The search covers 8 crystals of space group Amm2 that contain oxygen, looking for a minimum direct gap of 5.193 eV within 0.080 eV, and each candidate is calculated individually with PBEsol in Quantum ESPRESSO. Before these calculations, all structures had been relaxed with LDA. Below are the candidates together with their mean atomic mass, which is known already.

```
candidate  mean atomic mass (u)
YAuS2O8                      40
Mg2HfPbO6                    53
NaLaZr2O6                    44
LiYS2O8                      24
BaTiO3                       47
YCuS2O8                      29
Sr2HfPbO6                    66
YAgS2O8                      32
```

For crystals of space group Amm2 that contain oxygen, earlier results show that the minimum direct gap is mostly smaller where the mean atomic mass is higher, so the search follows that trend.

First up is YAuS2O8, with a result of 2.719 eV. Being too low, this calls for a candidate with a mean atomic mass that is lower. LiYS2O8, at 24 u, gives 5.225 eV. This is the one we were after, which ends the search after two runs.